The search covers 9 crystals of the NiAs type that contain tin, with the goal of a mean nearest-neighbour distance of 2.842 Å within 0.020 Å. One candidate at a time is calculated with PBE, run in GPAW.

Each candidate's mean atomic mass, which is already available, is given in the table below.

```
candidate,mean atomic mass (u)
SiSn,73
IrSn,155
CuSn,91
PtSn,157
SnPb,163
AuSn,158
GeSn,96
SnBi,164
SnSe,99
```

Previous work on crystals of the NiAs type that contain tin indicates that a higher mean atomic mass usually accompanies a larger mean nearest-neighbour distance. This relation helps decide which candidate to try next. We begin with GeSn, for which the calculation gives 2.925 Å. As the result exceeds the target, we turn to a crystal with a lower mean atomic mass, namely SiSn (73 u), which yields 2.845 Å. This crystal is therefore the one that was looked for, and the search ends here.